For Y2Si2O7 (C2/m), the question is which biaxial strain in the (001) plane gives a mean nearest-neighbour distance of 1.742 Å, to within 0.001 Å. It is answered with PET-MAD-S 1.6+D3(BJ) calculations in UPET. Calculations are restricted to -1.5, 0, +1.5 and +3 %, with no values in between.

Starting at 0 % gives 1.738 Å. The value so far is too low. Since stretching a crystal usually moves its atoms apart, the next setting is +3 %, which gives 1.745 Å. The straight line through the two most recent runs meets the target at about +1.7 %. At +1.5 %, the nearest setting, the result is 1.742 Å. This is within the tolerance, so the search ends.

The complete set of runs, listed in the order performed, is as follows.

```
strain (%)	mean nearest-neighbour distance (Å)
0	1.738
3	1.745
1.5	1.742
```